This memo records a search for the share of Te replaced by Se at which Cs2Te3 (Cmc2_1) has a mean nearest-neighbour distance of 3.140 Å, within 0.020 Å, using r2SCAN in VASP. Only the settings 0, 16.7, 50, 83.3 and 100 % can be run.

The search starts at 100 %, which gives 2.868 Å. The first run used an end setting of the range and the result was too low. Only settings on one side remain. The next run uses 50 %, which gives 3.039 Å. From a straight line through the two latest results, the target falls at roughly 20 %. The closest available setting is 16.7 %. It yields 3.127 Å. The target of 3.140 Å is met within tolerance, and the search stops here.